# Finding a target effective hole mass among crystals of space group P3m1

Our goal is an effective hole mass of 0.55 mₑ, within 0.10 mₑ, and the candidates are 12 crystals of space group P3m1. Each is calculated separately with PBEsol using the unnamed plane-wave code.

The table below lists, for each candidate, the band gap obtained in earlier calculations.

| candidate | band gap (eV) |
|---|---|
| TiSi3C4 | 1.05 |
| AlIn5AsP5 | 0.46 |
| Mg2ZnCdTe4 | 1.12 |
| ScAl2InN4 | 1.56 |
| Cu2ICl | 0.45 |
| HfSiSn2O8 | 2.86 |
| Ga3InN4 | 0.68 |
| Al3As2P | 1.27 |
| MgCdSe2 | 1.30 |
| ZrSiSn2O8 | 2.94 |
| ZrSi3O8 | 4.65 |
| MgCd5Te3Se3 | 0.35 |

For crystals of space group P3m1, earlier results suggest that the band gap and the effective hole mass tend to rise together: a larger band gap mostly comes with a larger effective hole mass. This guides the choice of candidates.

For the first candidate, ZrSiSn2O8, the effective hole mass is found to be 3.41 mₑ. Because the last value is too high, the next candidate should have a smaller band gap. MgCd5Te3Se3, at 0.35 eV, is chosen and yields 0.18 mₑ. Drawing a straight line through the two latest results, we expect the target near a band gap of 0.65 eV. The closest remaining candidate is Ga3InN4 (0.68 eV), which yields 0.38 mₑ. A linear estimate from the last two results places the target at a band gap of roughly 0.96 eV. Among those left, TiSi3C4, with 1.05 eV, is nearest, and its result is 0.60 mₑ. This crystal is therefore the one the search was looking for.